# Looking through crystals of space group R3m that contain selenium for a set value of mean nearest-neighbour distance

Which of these 13 crystals of space group R3m that contain selenium comes to a mean nearest-neighbour distance of 2.7355 Å within 0.0100 Å? Candidates are taken one at a time, with PET-OMat-S calculations in UPET.

For guidance, the known mean atomic mass of each candidate:

| candidate | mean atomic mass (u) |
|---|---|
| Cd3PbTe2Se2 | 119.7 |
| AlTlSeS | 85.6 |
| ScAuSeS | 88.2 |
| GaCdAsSe | 84.0 |
| Zn5Te3Se2 | 86.8 |
| MgZnSe2 | 61.9 |
| MgZn4Te2Se3 | 77.8 |
| HfSeS | 96.5 |
| CuPtSeO | 88.4 |
| Mg2Cd3SeS4 | 59.3 |
| MgCd4Te2Se3 | 96.6 |
| Al4CdAs4Se | 59.9 |
| ScZnAsSe | 66.1 |

Previous results suggest that, for crystals of space group R3m that contain selenium, the mean nearest-neighbour distance is mostly larger where the mean atomic mass is higher. Candidates are picked with this in mind.

We begin with MgZn4Te2Se3. Its mean nearest-neighbour distance is calculated as 2.5316 Å. That is too low, so a crystal with a higher mean atomic mass is next: MgCd4Te2Se3, whose mean atomic mass is 96.6 u. It gives 2.7136 Å. Since that is too low, Cd3PbTe2Se2 is run next for its higher mean atomic mass (119.7 u). It gives 2.9701 Å. Search ended with nothing in range. To reach 2.7355 Å, the crystal would need a mean atomic mass somewhere between 96.6 u and 119.7 u, judging by the results so far and the rule we have followed. No untried candidate falls there. Best result: 2.7136 Å, for MgCd4Te2Se3.